There are 14 crystals with the Heusler structure to choose from. We want one whose mean nearest-neighbour distance is 2.8594 Å, to within 0.0400 Å. The mean nearest-neighbour distance is calculated for each candidate in turn, with VASP 6.6.1 at the optB86b-vdW level.

We list the mean atomic mass of each candidate, which is already known.

| candidate | mean atomic mass (u) |
|---|---|
| Ba2AuSb | 148.35 |
| TaAlFe2 | 79.91 |
| Cr2TlCo | 91.83 |
| LiAl2Rh | 40.95 |
| LiIn2Pt | 107.92 |
| Ca2AuSb | 99.72 |
| Al2RhOs | 86.78 |
| MnNi2Si | 50.10 |
| Ni2ReSi | 82.92 |
| LiCd2Pt | 106.71 |
| Cr2GaCo | 58.16 |
| NbAlFe2 | 57.89 |
| VNi2Si | 49.10 |
| Sr2AuSb | 123.49 |

In earlier results for crystals with the Heusler structure, candidates whose mean atomic mass is higher mostly have a mean nearest-neighbour distance that is larger. We rely on this when choosing.

We start with Al2RhOs. The result is 2.5962 Å.

Below target. The next choice is LiIn2Pt, with a higher mean atomic mass of 107.92 u. Its result is 2.8478 Å.

This is the crystal the search was after. It took two runs to find it.